**Searching crystals of space group P4mm for a wanted minimum direct gap**

Goal: among 10 crystals of space group P4mm, one with a minimum direct gap of 1.6 eV, within 0.1 eV. I run PBEsol in the unnamed code on the candidates one after the other.

Listing the volume per atom of each candidate, taken from calculations done before:

| candidate | volume per atom (Å³) |
|---|---|
| KLaScTaO6 | 13.111 |
| LaAg2BiSe2O2 | 18.846 |
| RbNbO3 | 15.982 |
| CaTi2PbO6 | 12.076 |
| ZrGeO3 | 13.808 |
| KLaTaBiO6 | 15.648 |
| KLaTaInO6 | 13.596 |
| SrMg2AsP | 26.591 |
| HfTiPb2O6 | 13.369 |
| KNbO3 | 12.815 |

For crystals of space group P4mm, earlier results suggest that when the volume per atom is larger, the minimum direct gap is mostly smaller. That guides my next pick.

1. For CaTi2PbO6, the first candidate, the result is 2.8 eV.
2. The result is above the target, so I picked LaAg2BiSe2O2, with a larger volume per atom of 18.846 Å³. Result: 0.5 eV.
3. The linear estimate from the last two results is a volume per atom of about 15.608 Å³. The closest remaining candidate is KLaTaBiO6, at 15.648 Å³, which gives 1.6 eV.

Good enough: this crystal meets the target, and it took three runs.